Calculations with PBE in CP2K 2026.2 are used to determine the biaxial strain in the (001) plane at which Si3GeO8 (Immm) has a minimum direct gap of 3.0 eV, to within 0.1 eV. Calculations are available only at the following settings: 0, +0.75, +1.5 and +2.25 %.

The search opens with a run at 0 %, which gives 3.3 eV. Starting from an end setting, the search obtained a value above the target, so only settings on the opposite side remain under consideration. Of these, +1.5 % is taken next and gives 3.0 eV. With the result now inside the tolerance, the search ends. It required two runs in all.